The target is a change in volume per atom of -3.24 % for TaNbAsP (Imm2), with a tolerance of 0.20 %. The pressure is varied, and each setting is calculated with PBE in Quantum ESPRESSO. Only the values 2.5, 5, 7.5 and 10 GPa can be sampled in the calculations.

At 2.5 GPa, the first run gives -1.34 %. Run one used the outermost setting, and the value came out too high. The remaining settings are all on one side. The search moved to 5 GPa. This run gave -2.60 %. The step went the right way. Going further, to 7.5 GPa, gives -3.78 %. None of the available settings fits. The target of -3.24 % lies between the results of the neighbouring settings 5 GPa and 7.5 GPa. Neither is close enough. The best is 7.5 GPa, which gives -3.78 %. By a straight line, the target would be reached at about 6.4 GPa.